I wanted one of 13 crystals that contain platinum with a density of 10.0 g/cm³, within 0.2 g/cm³. The candidates were calculated one by one with PET-OMat-S in UPET. The mean atomic mass is already known for every candidate:

```
candidate       structure  mean atomic mass (u)
CoPtSi       half-Heusler                  94.0
Fe5Co2Ni2Pt          P4mm                  71.0
NbPt2Mo5            P-4m2                 120.4
CoCuPdPt             Pmmm                 106.0
Pd2Pt              I4/mmm                 136.0
Fe4CoNiPt2           Amm2                  91.4
Hf2CoPt3Si4            Cm                 111.3
PdPtGe2            Pmc2_1                 111.7
CoPtSi4              R-3m                  61.1
Al6CoPtRh4         P4/mmm                  69.0
Al3Pt5               Cmmm                 132.0
MnFe3Pt2           P4/mmm                 102.1
Fe5Co6NiPt2          P4mm                  77.3
```

Looking at earlier results for crystals that contain platinum, those with a higher mean atomic mass tend to have a higher density. I used that to pick candidates. First up: Al3Pt5, with a density of 14.8 g/cm³. That's above the target. Next is Fe5Co6NiPt2, whose mean atomic mass is lower at 77.3 u, and it gives 10.7 g/cm³. From the last two results, a linear estimate gives a mean atomic mass of about 68.0 u. Of the remaining crystals, Al6CoPtRh4 is nearest with 69.0 u. Its result is 8.5 g/cm³. The linear estimate from the last two results is a mean atomic mass of about 74.7 u. Fe5Co2Ni2Pt comes closest among those left, with 71.0 u, and gives 9.9 g/cm³. It's within the tolerance, so this is the one. Total: four runs.